# The mean nearest-neighbour distance of LiH (rock salt) as a function of strain along [111] under uniaxial stress

The study seeks the strain along [111] under uniaxial stress at which LiH (rock salt) has a mean nearest-neighbour distance of 2.0137 Å, within 0.0010 Å. We run PBE in Quantum ESPRESSO 7.5 to find it. Runs are available at -2, -1, 0, +1 and +2 % and at no other setting.

The first run, at 0 %, gives 2.0008 Å. It is known that stretching a crystal usually moves its atoms apart. As the present result is too low, the search continues with +2 % and finds 2.0136 Å. With this the search reaches 2.0137 Å within the tolerance and stops.